Target volume per atom for Al3BSb4 (Pmm2): a search over the pressure

I looked for the pressure at which the volume per atom of Al3BSb4 (Pmm2) reaches 21.948 Å³, within 0.200 Å³, by calculating it with PBEsol in VASP. Only 0, 1.5, 3 and 4.5 GPa can be used as settings.

I started at 0 GPa, which gives 25.385 Å³. At this point the result was too high. It is known that pressure lowers the volume per atom, so the next run used 1.5 GPa and gave 24.294 Å³.

Drawing a straight line through the two most recent results puts the target at roughly 4.7 GPa. The nearest setting I can use is 4.5 GPa. It gives 21.987 Å³. This falls within the tolerance, which ends the search after three runs.

I summarize every run from this section in the following table, in the order in which it was made.

```
pressure (GPa)  volume per atom (Å³)
0                             25.385
1.5                           24.294
4.5                           21.987
```